Finding the share of V replaced by W that gives Ti3V2Si3 (P6_3/mcm) the wanted lattice parameter a

At which share of V replaced by W does the lattice parameter a of Ti3V2Si3 (P6_3/mcm) reach 7.3910 Å, within 0.0040 Å? I answer this question with r2SCAN calculations in VASP 6.6.1. I can only run the calculation at the following settings: 0, 25, 50, 75 and 100 %.

The first run, at 50 %, gives 7.3574 Å. The value is too low. With only one run I cannot tell in which direction to move, so I try 75 % next and obtain 7.3709 Å.

The direction was right and the step too small. At 100 %, further on, the value is 7.3898 Å. The result is close enough to the target, so I end the search after three runs.

The table below lists all the runs I have just described, in the order in which I made them.

```
share replaced (%)   a (Å)
50                  7.3574
75                  7.3709
100                 7.3898
```